### The elastic constant C11 of crystals of space group R3m that contain arsenic: locating a match

The task: find, among 11 crystals of space group R3m that contain arsenic, a crystal whose elastic constant C11 equals 89.8 GPa to within 3.0 GPa. PET-OMat-S calculations in UPET handle one candidate at a time.

Earlier calculations supply the volume per atom for all candidates. We list them in the table below.

```
candidate     volume per atom (Å³)
AlIn3BiAs3                   30.41
K4BeAsP                      33.93
AlBSbAs                      21.15
Ga5Sb4As                     28.78
In2B2SbAsN2                  16.47
GaIn4Sb3As2                  32.67
In5AsP4                      27.07
Al5Ga3B2As10                 21.73
Ga5As4N                      21.33
GaIn4Sb2As3                  31.06
GaInAsP                      25.13
```

For crystals of space group R3m that contain arsenic, earlier results link a larger volume per atom mostly to a lower elastic constant C11. We pick candidates with this in mind. A first calculation for Al5Ga3B2As10 yields 127.7 GPa. The result exceeds the target. Next comes In5AsP4, whose volume per atom is larger at 27.07 Å³, and it yields 102.0 GPa. A straight line through the last two results places the target at a volume per atom of about 29.60 Å³. Among the remaining candidates, AlIn3BiAs3 comes nearest, with 30.41 Å³, and gives 70.4 GPa. A linear estimate from the last two results suggests a volume per atom of roughly 28.36 Å³. The closest remaining candidate is Ga5Sb4As (28.78 Å³), which yields 90.2 GPa. With this the target 89.8 GPa is reached, and this crystal is our answer. The search uses four runs.